# The pressure that gives TiAl (P4/mmm) a chosen minimum optical phonon frequency

Here, MACE-MPA-0 calculations in MACE 0.3.16 locate the pressure that gives TiAl (P4/mmm) a minimum optical phonon frequency of 227.4 cm⁻¹ to within 3.0 cm⁻¹. Runs are possible at 0, 5, 10, 15 and 20 GPa only.

The search begins at 15 GPa, which yields 275.4 cm⁻¹. The result lies above the target. A second run at 10 GPa shows the direction and gives 260.9 cm⁻¹.

A straight line through the last two runs reaches the target at about -1.6 GPa. The nearest available setting is 0 GPa, and it gives 227.3 cm⁻¹. This result is close enough to 227.4 cm⁻¹, and the search ends after three runs.